This page tracks a search through 8 crystals of space group P-3m1 for a density of 4.2 g/cm³ within 0.2 g/cm³, with each candidate calculated separately in VASP 6.6.1 at the PBEsol level. For guidance, the table below gives the known mean atomic mass of each candidate.

```
candidate   mean atomic mass (u)
CaCd2As2                      83
BaMn2P2                       62
Ta7CrN8                       89
LaYAu2O4                      86
Fe2Ni                         57
MgBe2As2                      38
Ba3CaTa2O9                    64
Hf2TeN2                      103
```

Since earlier results for crystals of space group P-3m1 show that those with a higher mean atomic mass mostly have a higher density, we let the mean atomic mass guide which candidate comes next.

The first candidate is BaMn2P2, and its density comes out as 5.6 g/cm³. That is too high, so a crystal with a lower mean atomic mass is next: Fe2Ni, whose mean atomic mass is 57 u. It gives 8.6 g/cm³. The value for Fe2Ni moved against the expected direction, so the mean atomic mass is not all that counts here. We proceed with the remaining candidates. Because the result is too high, we choose MgBe2As2 next, whose mean atomic mass of 38 u is lower. Its value is 4.1 g/cm³. Since the result agrees with the target value, 4.2 g/cm³, within the tolerance, this is the crystal we wanted.